Screening crystals of space group I4/mmm that contain oxygen by density

Target: a density of 6.536 g/cm³, within 0.200 g/cm³. Candidates: 11 crystals of space group I4/mmm that contain oxygen. Each is calculated in turn with PET-OMat-S, using UPET 0.3.1.

The mean atomic mass of each candidate is already known:

```
candidate      mean atomic mass (u)
Sr4Ti3O10                      38.5
Sr2Fe2S2OF2                    45.0
Ba3Sn2O7                       63.5
SnO2                           50.2
SiO2                           20.0
Ba3Zr2O7                       58.9
CrCd2O4                        48.7
Ca2LiLaTi4O12                  30.5
Fe2NiO3                        36.4
GeO2                           34.9
Tb2BiO2                       111.8
```

Guide: among crystals of space group I4/mmm that contain oxygen, earlier results link a higher mean atomic mass with a higher density in most cases. The search starts with Ba3Zr2O7, which gives 5.932 g/cm³. The result is below the target. A higher mean atomic mass is needed, so Ba3Sn2O7 (63.5 u) comes next and gives 6.546 g/cm³. This crystal meets the target 6.536 g/cm³, and the search ends.